At which biaxial strain in the (0001) plane does WSeS (P-6m2) reach a minimum direct gap of 2.224 eV, within 0.030 eV? I worked this out with HSE06@PBE calculations in GPAW. The crystal structures were relaxed with PBE+D3(BJ) before these calculations. The setup allows runs at -2.4, -1.2, 0, +1.2 and +2.4 %, but not at any other setting.

First I tried 0 % and got 2.009 eV. Too low, but with only one run I couldn't tell which way to move. A second run at +1.2 % gave 1.825 eV.

The last two runs, joined by a straight line, point to roughly -1.4 %. I used -1.2 %, the closest available, and it gave 2.205 eV. With that, the target of 2.224 eV is met within the tolerance, and the search is done.